Maximum zone-centre phonon frequency without LO shift of Si3N4 (I-43d) as a function of biaxial strain in the (001) plane

PBEsol calculations in the unnamed code locate the biaxial strain in the (001) plane that gives Si3N4 (I-43d) a maximum zone-centre phonon frequency without LO shift of 931.2 cm⁻¹, within 0.8 cm⁻¹. The setup permits calculations at -1.5, -1, -0.5 and 0 % and at no other settings.

Starting at 0 %, the result is 920.3 cm⁻¹. The first run takes the outermost setting and undershoots the target. With settings available on one side only, -1 % comes next and produces 931.0 cm⁻¹. This is close enough to 931.2 cm⁻¹ to meet the tolerance, so no further runs follow.